## Choice of biaxial strain in the (0001) plane for a target mean nearest-neighbour distance in W3MoSe7S (P3m1)

I ask at which biaxial strain in the (0001) plane the mean nearest-neighbour distance of W3MoSe7S (P3m1) reaches 2.530 Å, within 0.001 Å, and answer it with rev-vdW-DF2 calculations in VASP. For this question I am restricted to runs at -1, 0, +1 and +2 %.

At +2 % the result is 2.537 Å. Because stretching a crystal usually moves its atoms apart, a value that is too high tells me which side to search. I choose +1 % and obtain 2.530 Å. The result falls inside the tolerance, and I stop the search at this point.